Using PET-OMAD-S in UPET 0.3.1, I searched 15 crystals that contain gallium for a Debye temperature of 304.16 K, within 9.00 K, one calculation at a time. The table below lists the volume per atom for every candidate, taken from earlier calculations.

| candidate | volume per atom (Å³) |
|---|---|
| GaInN2 (Pmc2_1) | 13.327 |
| Ta3Ga2 (P4/mbm) | 16.197 |
| Y2ScAlGaIn3N8 (Cm) | 11.898 |
| Ga5SbAs4 (Imm2) | 23.785 |
| ZnGa2Se4 (I-4) | 23.507 |
| Li3Ga2 (R-3m) | 14.670 |
| Ga3InSb4 (Pmm2) | 29.961 |
| Ga4In2Sb3AsP2 (P1) | 26.249 |
| Al2Ga2Sb3As (Pm) | 27.185 |
| GaIn3As2P2 (R3m) | 25.459 |
| AlGa7As6N2 (R3) | 17.937 |
| LiGaSe2 (I-42d) | 23.007 |
| Ga3InP4 (P-43m) | 21.378 |
| Ga6Sb3AsP2 (Pmm2) | 24.493 |
| Ga6Sb2AsP3 (P3m1) | 23.145 |

To pick the next candidate, I leaned on a pattern seen in earlier results for crystals that contain gallium: where the volume per atom is larger, the Debye temperature is mostly lower. I started with Li3Ga2, which gives 388.93 K. The value is too high, so the next candidate has a larger volume per atom: Ga3InP4, at 21.378 Å³, giving 357.21 K. That is too high, so next comes a crystal with a larger volume per atom: Ga6Sb3AsP2, with 24.493 Å³. It gives 284.56 K. The linear estimate from the last two results is a volume per atom of about 23.653 Å³. Ga5SbAs4, with 23.785 Å³, is nearest among those left and gives 298.23 K. So this is the crystal the search was meant to find.